This section determines the biaxial strain in the (11-20) plane at which NbN (WC type) has a volume per atom of 10.52 Å³, to within 0.03 Å³, using PET-OMAD-S calculations in UPET. Only a fixed set of settings could be run, namely -2, -1, 0, +1 and +2 %.

At +2 %, the first calculation yielded 10.97 Å³. The last result was too high, and because stretching a crystal usually gives it more volume, the following run used 0 %. It returned 10.67 Å³. The last two runs, joined by a straight line, point to about -1.0 %. I therefore calculated at -1 % and obtained 10.53 Å³. With this value inside the tolerance, I ended the search, having made three runs.

For reference, every run mentioned in this article appears in the table below, in the sequence in which it was made.

| strain (%) | volume per atom (Å³) |
|---|---|
| 2 | 10.97 |
| 0 | 10.67 |
| -1 | 10.53 |